Determination of the share of C replaced by B that sets the lattice parameter c of Ta3NbC2 (P2/m)

To find the share of C replaced by B giving Ta3NbC2 (P2/m) a lattice parameter c of 9.9651 Å (tolerance 0.0020 Å), a series of PET-OMat-S calculations was run in UPET. Settings other than 0, 6.25, 12.5 and 25 % cannot be run.

Run 1 at 6.25 % gives 9.9761 Å. The value lies above the target. To fix the direction, a further run at 25 % is made. It gives 10.0037 Å. Since the step increased the deviation, the setting is moved to the other side, to 0 %, giving 9.9640 Å. The result is within the tolerance, so no further runs are needed. Total: three runs.

For reference, the runs are tabulated below in the order in which they were carried out.

```
share replaced (%)    c (Å)
6.25                 9.9761
25                  10.0037
0                    9.9640
```